# Finding the biaxial strain in the (11-20) plane that gives In3BiO6 (R3) a target mean nearest-neighbour distance

At which biaxial strain in the (11-20) plane does the mean nearest-neighbour distance of In3BiO6 (R3) come to 2.182 Å, within 0.002 Å? This was determined from MACE-MPA-0 calculations in MACE. Runs can only be performed at the following settings: -2, -1, 0, +1 and +2 %.

At +1 %, a value of 2.188 Å is obtained.

The value so far is too high. Since stretching a crystal usually moves its atoms apart, the next run uses -1 %, which gives 2.177 Å.

The linear estimate based on the last two points is about -0.1 %. Since 0 % is the nearest setting that can be used, it was run next and yields 2.185 Å.

The closest result is 2.185 Å, obtained with 0 %, and it is still outside the tolerance. The target of 2.182 Å lies between the results for -1 % and 0 %, which are neighbouring settings, so no further setting can be tried. Linear interpolation gives about -0.4 % as the point where the target would be reached.